# Looking through point defects in crystals that contain selenium for a wanted change in volume per atom

Which of 11 point defects in crystals that contain selenium has a change in volume per atom of 0.9 %, within 0.2 %? The change in volume per atom is calculated with PBE+D3(BJ) in VASP, one candidate at a time. The candidates and their distances to the site's neighbours, known from earlier runs:

```
candidate    crystal structure                                                                defect  mean distance to neighbours (Å)
GaInSeS                  P-6m2                                             P-doped, cell of 32 atoms                             2.36
ZrTeSe                   P-6m2                                            Sb-doped, cell of 24 atoms                             2.89
TiSn2Se6                 P-3m1                                             P-doped, cell of 36 atoms                             2.58
Mo4Se5S3                  P3m1                                            Sb-doped, cell of 36 atoms                             2.73
Sb2TeSe2                   R3m     P-doped, +3% biaxial strain in the (0001) plane, cell of 35 atoms                             2.65
W3MoTe4Se4                  Cm                                                              12.5% Sb                             2.77
TiPtSnSe6                 P3m1                                            Cl-doped, cell of 36 atoms                             2.76
TiMoTe2Se2               P-6m2  As-doped, −0.8% biaxial strain in the (0001) plane, cell of 24 atoms                             2.56
Hf2TeSe2S                 P3m1  Br-doped, +1.2% biaxial strain in the (0001) plane, cell of 24 atoms                             2.81
GeSeS                     P3m1                                             I-doped, cell of 27 atoms                             2.91
ZrHf2Te3Se3               P3m1                                                              16.7% Cl                             2.68
```

In earlier results for point defects in crystals that contain selenium, a larger change in volume per atom was mostly found together with a larger distance to the site's neighbours. This steers the choice. Began with I-doped GeSeS and got 5.4 %. Too high, so next a crystal with a smaller distance to the site's neighbours: P-doped TiSn2Se6 (distance to the site's neighbours 2.58 Å), which gives -2.2 %. The last two results, joined by a straight line, meet the target at a distance to the site's neighbours of about 2.71 Å. Of the remaining crystals, Sb-doped Mo4Se5S3 (2.73 Å) is closest. It gives 0.8 %. This crystal meets the target of 0.9 %. Search ended after three runs.